# Finding the pressure that gives MgTa2O6 (P4_2/mnm) a target effective hole mass

Calculations with revPBE in SIESTA are used to find out at which pressure the effective hole mass of MgTa2O6 (P4_2/mnm) equals 1.900 mₑ, to within 0.009 mₑ. The calculations start from structures that were relaxed earlier with PBEsol. The set of settings for which runs can be carried out is fixed to 0, 4, 8, 12 and 16 GPa.

At 8 GPa, the first calculation gives 1.853 mₑ. The value so far is too low, but one run gives no direction. A second run at 0 GPa gives 1.937 mₑ.

The last two results define a straight line that reaches the target at about 3.5 GPa. Since the closest setting available is 4 GPa, the next run uses it and gives 1.894 mₑ. This value matches 1.900 mₑ within the tolerance, which ends the search.